**Searching among crystals that contain oxygen for a given volume per atom**

Which of 14 crystals that contain oxygen has a volume per atom of 10.4 Å³, within 0.4 Å³? The volume per atom is calculated with PBE in the unnamed code, one candidate at a time.

Already available for every candidate is its mean atomic mass:

\begin{tabular}{lr}
\hline
candidate & mean atomic mass (u) \\
\hline
Si3O2 (P4mm) & 23 \\
Ga2Ge2O3 (P-3m1) & 48 \\
CuO (NiAs type) & 40 \\
HfIn4SiO6 (Cm) & 63 \\
Ta2Bi2O (P4/mmm) & 159 \\
NaAl5O2 (P-6m2) & 24 \\
KHfO2 (P-6m2) & 62 \\
Ir2O (I4\_1/amd) & 133 \\
Li2AlO2 (P-3m1) & 15 \\
BaTiO3 (Cmmm) & 47 \\
Si3GeO8 (P-4m2) & 24 \\
AlO2 (P6\_422) & 20 \\
Mg2Ti2O3 (P-3m1) & 27 \\
KNbO3 (P4mm) & 36 \\
\hline
\end{tabular}

In earlier results for crystals that contain oxygen, mean atomic masses and volumes per atom mostly rise together: a higher mean atomic mass, a larger volume per atom. The selection follows this trend. Starting with NaAl5O2, the volume per atom comes out at 13.3 Å³. The result is above the target. We move to a lower mean atomic mass and take Li2AlO2 (15 u), which gives 10.4 Å³. It meets the target 10.4 Å³, and the search ends with this crystal.